Finding a crystal with a given effective hole mass among crystals that contain boron

Aim: among 14 crystals that contain boron, find one with an effective hole mass of 1.497 mₑ, within 0.050 mₑ. Candidates are calculated one by one with PBEsol in VASP 6.6.1.

Earlier calculations give the following minimum direct gap for the candidates.

| candidate | structure | minimum direct gap (eV) |
|---|---|---|
| In2B3N5 | C2 | 2.428 |
| AlB2N3 | Cmc2_1 | 4.761 |
| Al3B2P5 | R3m | 1.285 |
| GaBSbAs | R3m | 0.784 |
| AlGa2BAs4 | Cm | 0.582 |
| BN | zinc blende | 8.792 |
| NaCdBO3 | C2/c | 2.021 |
| Al2B2PN3 | Pm | 1.535 |
| Al2BSbAs2 | Imm2 | 1.323 |
| Ga4InBN6 | Cm | 1.400 |
| ScBN2 | P-4m2 | 0.513 |
| KBe2BBr2O3 | R32 | 4.809 |
| Y2Al3BN6 | Cm | 2.250 |
| B3AsP2 | Cm | 1.229 |

For crystals that contain boron, minimum direct gap and effective hole mass have mostly risen together in earlier results: a larger minimum direct gap, a larger effective hole mass. Candidates are picked accordingly.

1. Run 1: In2B3N5. Result 0.929 mₑ.
2. Being below the target, this result points to a crystal with a larger minimum direct gap. KBe2BBr2O3, whose minimum direct gap is 4.809 eV, gives 1.483 mₑ.

This crystal is the one sought. Search complete.